The study seeks the biaxial strain in the (001) plane at which TiNbMoSi6 (P2) has a volume per atom of 13.82 Å³, within 0.04 Å³. We run PBEsol in VASP to find it. Runs are available at -1.2, 0, +1.2 and +2.4 % and at no other setting.

A first calculation at +1.2 % gives 14.06 Å³. It is known that stretching a crystal usually gives it more volume. As the present result is too high, the search continues with -1.2 % and finds 13.54 Å³. A straight line through the two latest points meets the target near +0.1 %. At 0 %, the closest available setting, we obtain 13.80 Å³. This falls inside the tolerance, and no further run is needed.